Target: a density of 6.316 g/cm³ for BaZrO3 (cubic perovskite), to within 0.010 g/cm³. Variable: biaxial strain in the (111) plane. Calculations: rigid-ion Morse, LAMMPS. Calculations are available only at -2, -1, 0, +1 and +2 %.

Run 1: 0 %, result 6.215 g/cm³.
It is known that stretching a crystal usually lowers its density. As the value so far is too low, the search continued with -1 %. The result was 6.286 g/cm³.
Since the change was in the right sense but too small, -2 % is tried next, giving 6.358 g/cm³.
Neither -2 % nor -1 % gives a result within the tolerance, although the target 6.316 g/cm³ lies between their results and no setting lies between them. The better of the two is -1 %, at 6.286 g/cm³. The linear estimate for the target is about -1.4 %.

Below, each run described above appears in the order it was made.

| strain (%) | density (g/cm³) |
|---|---|
| 0 | 6.215 |
| -1 | 6.286 |
| -2 | 6.358 |